# Searching crystals that contain calcium for a target formation energy

We calculate the formation energy of 15 crystals that contain calcium with PBE+D3 in CP2K 2026.2, one candidate at a time, until one comes within 0.10 eV/atom of -2.38 eV/atom.

The table below lists the mean nearest-neighbour distance of each candidate, taken from earlier calculations.

| candidate | mean nearest-neighbour distance (Å) |
|---|---|
| Ca2SnO4 (Pbam) | 2.18 |
| Cs2CaZnBr6 (Fm-3m) | 2.93 |
| Ca3MgO4 (Pm-3m) | 2.36 |
| SrCa3 (P6_3/mmc) | 3.97 |
| Ca2Mg2As2IBr (Pmm2) | 2.72 |
| CaBr2 (fluorite) | 3.10 |
| CaH2 (fluorite) | 2.30 |
| Ca4B3SbO10 (Cm) | 1.67 |
| CaCu2SnSe4 (I-4) | 2.50 |
| CaSe (rock salt) | 2.97 |
| CaCu2GeSe4 (I-4) | 2.48 |
| CaF2 (fluorite) | 2.39 |
| Ca2CdGe (Fmmm) | 3.16 |
| Ca2AgGe (P4/mmm) | 3.15 |
| Ca4SbBr2N (I-4m2) | 2.72 |

For crystals that contain calcium, earlier calculations suggest that mean nearest-neighbour distance and formation energy tend to rise together. The choice of the next candidate follows this trend. The first candidate is SrCa3, and its formation energy comes out at 0.02 eV/atom. The result is above the target. Next is Cs2CaZnBr6, whose mean nearest-neighbour distance is smaller at 2.93 Å, and it comes out at -1.90 eV/atom. That is too high, so we move to a crystal with a smaller mean nearest-neighbour distance: Ca2Mg2As2IBr, at 2.72 Å. It gives -1.05 eV/atom. With Ca2Mg2As2IBr, the result moved away from the target. The mean nearest-neighbour distance is a useful guide here, but not a complete one. We need to come down, so we try CaH2, whose mean nearest-neighbour distance of 2.30 Å is smaller. The calculation gives -0.48 eV/atom. For CaH2, the value went the wrong way despite the rule of thumb. The mean nearest-neighbour distance does not tell the whole story. We need to come down, so we try Ca4B3SbO10, whose mean nearest-neighbour distance of 1.67 Å is smaller. The calculation gives -2.66 eV/atom. Too low, so we pick a candidate with a larger mean nearest-neighbour distance. Ca2SnO4 has 2.18 Å and gives -2.45 eV/atom. This crystal meets the target within the tolerance. The search took six runs in total.